Target: mean nearest-neighbour distance of Cu3AsS4 (Pmn2_1) equal to 2.2380 Å within 0.0010 Å, varying biaxial strain in the (001) plane. Method r2SCAN, code VASP. There are no runs outside -1.6, -0.8, 0, +0.8 and +1.6 %, so intermediate settings cannot be checked.

First run, at +0.8 %: 2.2596 Å. The value so far is too high. Since stretching a crystal usually moves its atoms apart, the next setting to try is 0 %, which gives 2.2527 Å. The last two runs, joined by a straight line, reach the target at roughly -1.70 %. At -1.6 %, the nearest possible setting, the result is 2.2386 Å. This meets the target within the tolerance. Total: three runs.

For reference, here are the runs in the sequence they were done.

```
strain (%)  mean nearest-neighbour distance (Å)
0.8                                      2.2596
0                                        2.2527
-1.6                                     2.2386
```